For SiC (zinc blende), the strain along [111] under uniaxial stress is changed until the mean nearest-neighbour distance comes to 1.8569 Å, within 0.0020 Å. Method: PBE. Program: VASP. Runs are available only at -3, -1.5, 0, +1.5 and +3 %.

Starting at +1.5 % gives 1.8997 Å.

The value is too high, and stretching a crystal usually moves its atoms apart. So -1.5 % comes next. It gives 1.8764 Å.

A linear estimate from the last two runs puts the target at about -4.0 %. The next run is at -3 %, the nearest setting. Result: 1.8581 Å.

1.8581 Å at -3 % is close enough to 1.8569 Å. The search ends after three runs.

For reference, the table repeats all runs in the order they were carried out.

```
strain (%)  mean nearest-neighbour distance (Å)
1.5                                      1.8997
-1.5                                     1.8764
-3                                       1.8581
```